We searched 11 crystals of space group R-3m that contain platinum for a crystal whose longitudinal speed of sound equals 5.71 km/s to within 0.10 km/s, calculating one candidate at a time with PBEsol in the unnamed plane-wave code. Values of the mean nearest-neighbour distance from earlier calculations are given for all candidates in the table that follows.

| candidate | mean nearest-neighbour distance (Å) |
|---|---|
| AuPt | 2.807 |
| Rb4PdPt | 3.369 |
| Sc4GaPt3 | 2.791 |
| Cs4PdPt | 3.456 |
| Ti2Co3Pt3 | 2.639 |
| Pt3Ru2 | 2.659 |
| CoPt | 2.623 |
| Pt4GeTe5 | 2.755 |
| K4PdPt | 3.249 |
| Ti3Co4Pt | 2.397 |
| Ag5Pt3 | 2.798 |

Earlier results for crystals of space group R-3m that contain platinum showed that those with a larger mean nearest-neighbour distance mostly had a lower longitudinal speed of sound. This guided the choice of candidates.

The first candidate was Pt4GeTe5, for which the longitudinal speed of sound came out as 3.78 km/s. The result was too low, so a crystal with a smaller mean nearest-neighbour distance was chosen next: CoPt, with a mean nearest-neighbour distance of 2.623 Å. It gave 5.14 km/s. Since the value fell short of the target, the next candidate had a smaller mean nearest-neighbour distance. This was Ti3Co4Pt (2.397 Å), which gave 5.67 km/s. This crystal was therefore the one sought, and the search ended.